A search among crystals of space group Amm2 for a given minimum optical phonon frequency

The search looks among 9 crystals of space group Amm2 for one with a minimum optical phonon frequency of 135 cm⁻¹ ± 4 cm⁻¹. Candidates are calculated one by one with PET-OMat-S in UPET.

Values of bulk modulus from earlier calculations are available for all candidates and are shown in the following table.

<table>
<tr><th>candidate</th><th>bulk modulus (GPa)</th></tr>
<tr><td>SrZrSi2</td><td>53</td></tr>
<tr><td>Mg14ZnIn</td><td>34</td></tr>
<tr><td>Zn2CdNiO4</td><td>103</td></tr>
<tr><td>NbWMoC3</td><td>330</td></tr>
<tr><td>W3MoSi7Ge</td><td>205</td></tr>
<tr><td>Si3SnC4</td><td>178</td></tr>
<tr><td>Fe3CoAuPd</td><td>128</td></tr>
<tr><td>CoCu</td><td>167</td></tr>
<tr><td>ZrHf2MoO8</td><td>175</td></tr>
</table>

For crystals of space group Amm2, earlier results indicate that the minimum optical phonon frequency is mostly higher where the bulk modulus is higher. The choice of candidates follows this trend. The first candidate is CoCu, with a minimum optical phonon frequency of 92 cm⁻¹. That is too low, so a crystal with a higher bulk modulus comes next: W3MoSi7Ge, with a bulk modulus of 205 GPa. It gives 128 cm⁻¹. The result falls short of the target. Moving to a higher bulk modulus, we take NbWMoC3 (330 GPa), which gives 148 cm⁻¹. Based on the results so far and the search rule, the wanted crystal should have a bulk modulus between 205 GPa and 330 GPa. None of the untried candidates lies in this range. The closest result was that of W3MoSi7Ge, at 128 cm⁻¹.